**Which of the crystals that contain ruthenium has the formation energy we want**

Our task is to find, among 12 crystals that contain ruthenium, a crystal with a formation energy of -0.703 eV/atom, within 0.030 eV/atom. Each candidate gets its own RPA@r2SCAN calculation in VASP. We don't relax the structures in these runs. That step uses r2SCAN, a different method, and happens first.

Here is the mean atomic mass for all the candidates, known before we begin:

| candidate | structure | mean atomic mass (u) |
|---|---|---|
| Al2Ru | Fddd | 52 |
| Ta2RuW | Heusler | 162 |
| NbRuAs | half-Heusler | 90 |
| RuSiO4 | Cmmm | 32 |
| NbRuSb | half-Heusler | 105 |
| PtRu | WC type | 148 |
| TiAl2Ru | F-43m | 51 |
| TiRu | Imma | 74 |
| AlRu | CsCl type | 64 |
| Pt3Ru | Cu3Au type | 172 |
| RuGe | CsCl type | 87 |
| NbRuGe | P-6m2 | 89 |

Earlier results for crystals that contain ruthenium show that those with a higher mean atomic mass mostly have a higher formation energy. We use that to pick which candidate to try.

We start with NbRuGe, and its formation energy comes out at -0.416 eV/atom. The result is above the target, so we go for a lower mean atomic mass. With AlRu, at 64 u, we get -0.653 eV/atom. The linear estimate from our last two results points to a mean atomic mass of about 59 u. We take Al2Ru, nearest at 52 u, and get -0.721 eV/atom. Here we find it: this is the crystal we are after.